Goal: find the biaxial strain in the (110) plane that brings the volume per atom of MgZnO2 (P-4m2) to 11.978 Å³, give or take 0.010 Å³. Method: PBE+D3(BJ), code: VASP 6.6.1. Runs are possible only at -2.4, -1.6, -0.8 and 0 %.

A first calculation at −1.6 % yields 11.854 Å³. Our last value was too low, and since stretching a crystal usually gives it more volume, we know where to look next. The run at 0 % gives 11.975 Å³. This is within the tolerance, and the search is complete after two runs.